The task is to find, among 8 crystals of two elements, a crystal whose bulk modulus is 38 GPa to within 2 GPa. Each candidate is calculated separately using LAMMPS 22 Jul 2025 with bond-order. Here are the known values of the volume per atom for the candidates, taken from earlier calculations.

\begin{tabular}{lrr}
\hline
candidate & structure & volume per atom (Å³) \\
\hline
CdTe & zinc blende & 34.089 \\
GaAs & wurtzite & 22.714 \\
CdSe & zinc blende & 27.596 \\
GaAs & zinc blende & 22.714 \\
CdTe & wurtzite & 34.087 \\
ZnTe & wurtzite & 27.410 \\
ZnTe & zinc blende & 27.389 \\
CdTe & P3\_121 & 30.474 \\
\hline
\end{tabular}

Earlier results for crystals of two elements indicate that the bulk modulus tends to be lower when the volume per atom is larger, so I chose candidates with this in mind.

Starting with GaAs (zinc blende), I get 75 GPa for the bulk modulus. The value is above the target. I therefore chose CdTe (wurtzite), with its larger volume per atom of 34.087 Å³, and got 37 GPa. I therefore ended the search here, since this is the crystal I set out to find.